Among 12 crystals with the zinc-blende structure, one with a mean nearest-neighbour distance of 2.55 Å, within 0.04 Å, is to be found. Candidates are calculated one at a time with AM05 in Quantum ESPRESSO. Listed below is the mean atomic mass of each candidate, known beforehand.

| candidate | mean atomic mass (u) |
|---|---|
| GaP | 50.3 |
| ZnS | 48.7 |
| MgTe | 76.0 |
| BN | 12.4 |
| HgSe | 139.8 |
| GaN | 41.9 |
| SrO | 51.8 |
| GeSn | 95.7 |
| HgS | 116.3 |
| NiO | 37.3 |
| HgTe | 164.1 |
| SiSn | 73.4 |

Previous results for crystals with the zinc-blende structure indicate that a higher mean atomic mass mostly comes with a larger mean nearest-neighbour distance. Candidates were chosen with this in mind.

NiO is calculated first. Its mean nearest-neighbour distance comes out as 1.91 Å.

Too low. Next comes HgS, whose mean atomic mass is higher (116.3 u). Result: 2.56 Å.

The target of 2.55 Å is met by this crystal. The search is complete after two runs.